CdO (zinc blende): finding the thickness of a film with (110) faces for a given band gap

Task: determine the thickness of a film with (110) faces for which the band gap of CdO (zinc blende) equals 0.492 eV to within 0.030 eV, using PBEsol calculations in GPAW 26.7.0. Restrict the search to 3.6, 5.4, 7.2 and 9 Å, since these are the only settings at which runs can be carried out.

Run 1 at 7.2 Å: 0.596 eV. This is too high, and one run does not show which way to go, so a second run is made at 3.6 Å. It gives 0.983 eV.

Reversing direction, at 9 Å the result is 0.482 eV. The result agrees with the target of 0.492 eV within the tolerance, so no further runs are needed.